## Picking one of the crystals that contain titanium by its formation energy

Which of these 11 crystals that contain titanium has a formation energy of -2.47 eV/atom, within 0.10 eV/atom? To find out, I calculate the formation energy for one candidate at a time with MACE-MPA-0 in MACE 0.3.16. The table below lists the volume per atom for each candidate, taken from earlier calculations.

| candidate | volume per atom (Å³) |
|---|---|
| ZrTiSe4 (P-4m2) | 22.699 |
| TiNbMo2 (Imm2) | 16.386 |
| Ti3Pt3Si2Ge (P-62m) | 15.373 |
| Y2TiAlO6 (P4/mmm) | 11.092 |
| Ti3Fe3Sn2 (P-6m2) | 16.198 |
| Sr2TiSnO6 (C2/m) | 12.920 |
| Ti3IrSi4 (Pm) | 14.277 |
| La2HfTiO7 (Imma) | 13.704 |
| TiGe2SnO6 (P4/mmm) | 12.518 |
| ZrTiSnPbO6 (R3m) | 14.150 |
| ZrTiSiGe (Pm) | 16.901 |

The choice was guided by earlier results for crystals that contain titanium, where those with a larger volume per atom mostly had a higher formation energy. The first calculation, for Sr2TiSnO6, gave -2.84 eV/atom. Too low, so the search moved to a larger volume per atom. The next candidate, La2HfTiO7 with 13.704 Å³, gave -3.61 eV/atom. The result for La2HfTiO7 did not follow the rule of thumb and moved away from the target. The volume per atom is clearly not the only thing that matters, so I kept going. Since the result is below the target, I moved to a larger volume per atom and took TiNbMo2 (16.386 Å³), which gave -0.12 eV/atom. The linear estimate from the last two results is a volume per atom of about 14.580 Å³. The remaining candidate nearest to that is Ti3IrSi4, at 14.277 Å³, and it gave -0.63 eV/atom. Too high, so the search moved to a smaller volume per atom. The next candidate, ZrTiSnPbO6 with 14.150 Å³, gave -2.50 eV/atom. Since that is close enough to -2.47 eV/atom, this crystal is the one the search was meant to find, and the search ends after five runs.